The task is to pick from 8 films with (100) faces the one whose ionisation energy is 8.46 eV, to within 0.10 eV. Each candidate in turn is calculated with PBE, using GPAW. We already know the band gaps from earlier calculations. They are:

```
candidate	crystal structure	film	band gap (eV)
KLi2PS4(100)	I-42m	13.0 Å	2.46
ZnSO4(100)	I-4	10.0 Å	4.29
SiO2(100)	rutile	14.8 Å	4.58
NaBiS2(100)	Fdd2	8.1 Å	1.77
In2SeS2(100)	C2	19.8 Å	0.43
GeSn(100)	Pmm2	11.0 Å, H-capped	0.30
BaSrF4(100)	Pmn2_1	8.0 Å	5.89
Na3Ag2Cl5(100)	C2/m	17.2 Å	2.36
```

For films with (100) faces, earlier results show that a larger band gap mostly goes with a higher ionisation energy. This guides the choice.

First comes Na3Ag2Cl5(100), with a result of 6.63 eV. Since the value is too low, the next candidate has a larger band gap. That is SiO2(100), with 4.58 eV. Its result is 8.50 eV. That matches the target of 8.46 eV. The search ends here.